This search looks among 16 crystals of space group R3m for one whose effective hole mass is 0.534 mₑ within 0.050 mₑ, calculating candidates one by one with LAK in VASP. All structures had previously been relaxed with PBEsol, a different method from the one used for the properties.

Earlier calculations provide the minimum direct gap for every candidate, as summarised below.

| candidate | minimum direct gap (eV) |
|---|---|
| AlIn4P5 | 2.0 |
| InAlN2 | 1.6 |
| Y2ScInN4 | 2.1 |
| Mg5SeS4 | 3.8 |
| Y2GaInN4 | 1.9 |
| Y2AlInN4 | 2.0 |
| MgPb4TeSe4 | 1.0 |
| Zn4HgSe2S3 | 1.7 |
| Y2Pd2SiTe | 0.8 |
| GaIn3P4 | 1.4 |
| Al5SbAs2P2 | 1.3 |
| MgZn4Se5 | 2.5 |
| Rb2TeBr3Cl3 | 2.7 |
| Zn5SeS4 | 2.7 |
| AlIn6As2P5 | 1.4 |
| MgScGaO4 | 4.2 |

Since earlier results for crystals of space group R3m show a larger minimum direct gap mostly accompanying a larger effective hole mass, the search among them relied on this tendency. For the first candidate, MgPb4TeSe4, the calculation gives 0.173 mₑ. The value falls short of the target, so the next candidate has a larger minimum direct gap. This is Y2GaInN4, with 1.9 eV, and it gives 0.702 mₑ. A straight line through the last two results puts the target at a minimum direct gap of about 1.6 eV. Of the remaining candidates, InAlN2 comes closest (1.6 eV), and it gives 0.502 mₑ. The search thus ends with this crystal as the one that was sought.